The question here is which strain along [010] under uniaxial stress gives GaInAs2 (Cm) a volume per atom of 25.85 Å³, within 0.01 Å³. We calculate the volume per atom with PET-OMat-S+D3(BJ), using UPET 0.3.1. Only the settings 0, +0.8, +1.6 and +2.4 % are open to us for calculations.

The search starts at 0 %, where the result is 25.66 Å³. So far the result is too low. We know that stretching a crystal usually gives it more volume. This points to +0.8 %, which yields 25.76 Å³. We fit a straight line to the last two runs and find the target at roughly +1.52 %. Running at +1.6 %, the nearest available setting, gives 25.85 Å³. This lies within the tolerance of the target, so the search ends after three runs.